Using VASP 6.6.1 with PBE, we search for the strain along [001] under uniaxial stress at which CrPtO2 (C2/m) reaches a mean nearest-neighbour distance of 1.983 Å, within 0.001 Å. Calculations are available only at the following settings: -3, -1.5, 0, +1.5 and +3 %.

The search begins at 0 %, where the result is 1.993 Å. The value so far is too high. Since stretching a crystal usually moves its atoms apart, the next setting should lie on the side this indicates, so we try −3 %. It gives 1.979 Å.

A straight line through the last two runs reaches the target at about −2.1 %. The nearest available setting is −1.5 %, which gives 1.985 Å. The target of 1.983 Å lies between the results for −3 % and −1.5 %, which are neighbouring settings, but neither result is within the tolerance. The closer of the two is −1.5 %, at 1.985 Å. A straight line between the two results reaches the target at about −2.0 %.